**Finding the pressure that gives Ni2SiGe (Heusler) a chosen volume per atom**

In this search, the setting that changes is the pressure, and the goal is a volume per atom of 11.282 Å³ for Ni2SiGe (Heusler), within 0.030 Å³. All runs use LDA in GPAW 26.7.0. It helps to keep in mind that the calculations cover just 0, 4, 8 and 12 GPa, and nothing beyond these settings.

Starting at 0 GPa, the calculation returns 11.498 Å³.

The value so far is too high. Since pressure lowers the volume per atom, the next setting to try is 4 GPa, on the side this points to. It gives 11.261 Å³.

This result is within the tolerance, which brings the search to an end.